There are 10 candidates, all of them crystals of space group C2/m. We want one with a Young's modulus of 235.39 GPa, accurate to 10.00 GPa. The calculations use PET-OMat-S, run in UPET 0.3.1.

Earlier calculations provide one number per candidate, the mean nearest-neighbour distance. The table shows them.

<table>
<tr><th>candidate</th><th>mean nearest-neighbour distance (Å)</th></tr>
<tr><td>Sc4Al3InN8</td><td>2.1294</td></tr>
<tr><td>TiAl6Mo</td><td>2.6899</td></tr>
<tr><td>Cd4Co3</td><td>2.5828</td></tr>
<tr><td>Ru3OsP8</td><td>2.2909</td></tr>
<tr><td>NbMo5N6</td><td>2.1673</td></tr>
<tr><td>MgNiPd2O4</td><td>1.9588</td></tr>
<tr><td>Al2NiRh</td><td>2.5206</td></tr>
<tr><td>Al5FeCu4</td><td>2.4487</td></tr>
<tr><td>TiIn6W</td><td>2.9822</td></tr>
<tr><td>AlIn4N5</td><td>2.2260</td></tr>
</table>

Earlier results give us a guide for crystals of space group C2/m. In them, the mean nearest-neighbour distance and the Young's modulus mostly move in opposite directions. So a larger mean nearest-neighbour distance points to a lower Young's modulus. Step 1: calculate TiIn6W. The result is 84.81 GPa. We are below the target. We therefore move to a smaller mean nearest-neighbour distance. The candidate TiAl6Mo has 2.6899 Å and gives 213.82 GPa. A straight line through the last two results puts the target at a mean nearest-neighbour distance of about 2.6410 Å. Of the remaining crystals, Cd4Co3 comes nearest, with 2.5828 Å. It gives 65.80 GPa. With Cd4Co3, the search took a step backwards. The mean nearest-neighbour distance is evidently not the only influence. We keep searching. We are below the target. We therefore move to a smaller mean nearest-neighbour distance. The candidate AlIn4N5 has 2.2260 Å and gives 239.32 GPa. The value matches the target within the tolerance. This crystal is the one sought, found after four runs.